# Ti (hcp): setting the density by changing the share of Ti replaced by Ag

The target is a density of 10.83 g/cm³ for Ti (hcp), with a tolerance of 0.30 g/cm³. The share of Ti replaced by Ag is varied, and each setting is calculated with PBEsol in the unnamed plane-wave code. Only the values 0, 25, 62.5, 75 and 100 % can be sampled in the calculations.

The starting point is 0 %. It gives 4.75 g/cm³. Run one used the outermost setting, and the value came out too low. The remaining settings are all on one side. The search moved to 62.5 %. This run gave 8.57 g/cm³.

The last two runs, joined by a straight line, point to about 99 %. At 100 %, the nearest available setting, the result is 10.71 g/cm³. This result lies close enough to the target of 10.83 g/cm³. The search stops after three runs.

The table below lists all runs in the order in which they were made.

```
share replaced (%)  density (g/cm³)
0                              4.75
62.5                           8.57
100                           10.71
```